This entry tracks a search for the pressure that brings the mean nearest-neighbour distance of La2AlRuO6 (P4/mmm) to 2.042 Å, within 0.002 Å, using PBEsol calculations in GPAW. Bear in mind that we can only look at 0, 3, 6 and 12 GPa, since those are the settings for which runs can be done here.

At 0 GPa, the starting point, the result is 2.061 Å. The value so far is too high. Since pressure usually brings the atoms closer together, the next setting to try is 3 GPa, which gives 2.051 Å. A straight line through the last two runs reaches the target at about 5.7 GPa. The nearest available setting is 6 GPa, which gives 2.042 Å. This is within the tolerance of the target, so the search stops here after three runs.